At which thickness of a film with (11-20) faces does the mean nearest-neighbour distance of TaNbC2 (P-6m2) come to 2.168 Å, within 0.002 Å? We find out with PET-OMat-S in UPET 0.3.1. We restrict the search to the settings we can compute, which are 4.5, 6.1, 7.6 and 9.1 Å.

Run one uses 4.5 Å and yields 2.117 Å. With the first run placed at the extreme end of the range and its result too low, the search could only move in one direction. 6.1 Å was therefore tried next, giving 2.120 Å.

One step more in the same direction: 9.1 Å. The result is 2.167 Å. We are within the tolerance now, and the search stops after three runs.